### VPtSe2S2 (P-3m1) and biaxial strain in the (0001) plane: a step-by-step search for a wanted maximum atomic spin moment

In this example we want to find the biaxial strain in the (0001) plane at which the maximum atomic spin moment of VPtSe2S2 (P-3m1) comes to 1.234 μB, within 0.008 μB. We answer this with calculations using vdW-DF-cx in SIESTA. It is important to know that the atomic positions and cell shapes came from an earlier relaxation with PBE+D3(BJ). Only -1.6, -0.8, 0, +0.8 and +1.6 % are available as settings for the runs, and any answer must be chosen from among them.

We begin with a first run at 0 %, which gives 1.278 μB. The value is above the target. Since one run does not show the direction, we try +1.6 % next and get 1.359 μB. The last two runs define a straight line that crosses the target at around −0.87 %. At −0.8 %, the closest setting to that, the result is 1.230 μB. This is close enough to 1.234 μB to count as a match, so no further runs are needed. In total we made three runs.